## The biaxial strain in the (001) plane at which InP (zinc blende) has the wanted minimum optical phonon frequency

Goal: find the biaxial strain in the (001) plane at which InP (zinc blende) has a minimum optical phonon frequency of 285.32 cm⁻¹ (±0.70 cm⁻¹). All runs used PBEsol in VASP. Runs are only available at -2, -1, +1 and +2 %.

Starting at -1 %: 297.88 cm⁻¹. That is too high, and one run doesn't tell which way to go, so I tried -2 %: 300.10 cm⁻¹.

That made it worse, so the next run is at +2 % on the other side, giving 285.26 cm⁻¹. This is within the tolerance, and the search is done. An interpolation between the runs puts exactly 285.32 cm⁻¹ at about +1.99 %.